Among 9 crystals of space group R3m, one was sought with a minimum direct gap of 0.784 eV, within 0.050 eV. The PBE calculations, run in FLEUR MaX-R8.1, took one candidate at a time. All crystal structures had been relaxed beforehand using r2SCAN. The known mean atomic mass of the candidates is shown in the following table.

```
candidate  mean atomic mass (u)
Lu3AsSe3                 119.53
MgZnO2                    30.42
HfTeS                    112.72
CdHgS2                    94.28
Si3Sn                     50.74
MgHgS2                    72.25
BeHgS2                    68.43
CaZnO2                    34.36
KNbO3                     36.00
```

Previous calculations on crystals of space group R3m had shown a tendency for the minimum direct gap to be smaller when the mean atomic mass was higher. That tendency guided which candidate came next.

1. The calculation for CaZnO2, the first candidate, gave 1.694 eV.
2. Since the value was above the target, MgHgS2 was tried next, with a higher mean atomic mass of 72.25 u. The result was 0.781 eV.

That was close enough to 0.784 eV, so this crystal was the one the search had been looking for. It took two runs.